Which biaxial strain in the (001) plane gives In4As3P (Pmm2) an in-plane stress of 0.7 GPa? A result within 0.2 GPa counts as a hit. Runs are made with PBEsol in VASP 6.6.1. Settings in between cannot be run. The allowed settings are -2.4, -1.2, +1.2 and +2.4 %.

We begin with −1.2 %. This gives −1.0 GPa. The result so far is too low. We know that more stretching needs more tensile stress. So the next run uses +2.4 %. It gives 1.6 GPa. A straight line through the last two runs reaches the target at about +1.2 %. The nearest available setting is +1.2 %. It gives 0.8 GPa. The value lies within the tolerance. We stop after three runs.